Calculations with PBEsol in VASP are used to find the biaxial strain in the (11-20) plane that gives SiSn (R-3m) a maximum zone-centre phonon frequency without LO shift of 435.23 cm⁻¹, with a tolerance of 2.00 cm⁻¹. Runs are available at -1, 0, +1 and +2 % and at no intermediate or further settings.

A first run at 0 % results in 445.54 cm⁻¹. The result is too high. A second run at +2 % is needed to see the direction of the change and gives 419.73 cm⁻¹. From the last two runs, a linear estimate gives roughly +0.8 %. The next run is therefore at +1 %, the nearest possible setting, and gives 435.54 cm⁻¹. This is sufficiently close to the target of 435.23 cm⁻¹, so the search ends after three runs.